Using r2SCAN+rVV10 calculations in the unnamed plane-wave code, one crystal at a time, we look among 12 crystals that contain aluminium for a bulk modulus of 195.19 GPa, within 5.00 GPa.

Earlier calculations give the volume per atom of each candidate, as listed in the table below.

| candidate | structure | volume per atom (Å³) |
|---|---|---|
| AlOs2Mo | Heusler | 14.197 |
| CrAl3Cd2S8 | R-3m | 19.289 |
| Al2GaAs3 | Cmc2_1 | 22.659 |
| Ba2TaAlO6 | Fm-3m | 12.563 |
| Al2O3 | R-3 | 8.881 |
| ScAlO3 | R3c | 9.686 |
| Al4TeSe2S | P3m1 | 25.660 |
| TaAlPb2O6 | Fm-3m | 11.972 |
| AlGa2In2P5 | I-4m2 | 22.226 |
| Ba2NbAlO6 | Fm-3m | 12.573 |
| AlB5N6 | P-62m | 9.489 |
| AlGaCu2O4 | P-3m1 | 10.302 |

Earlier results for crystals that contain aluminium show that volume per atom and bulk modulus mostly move in opposite directions, so that a larger volume per atom tends to go with a smaller value of bulk modulus. We use this to guide the choice among the candidates.

First we calculate CrAl3Cd2S8 and obtain a bulk modulus of 91.23 GPa.

We are below the target and therefore move to a smaller volume per atom. For TaAlPb2O6, at 11.972 Å³, we find 196.90 GPa.

We have therefore found the crystal we were looking for, after two runs in total.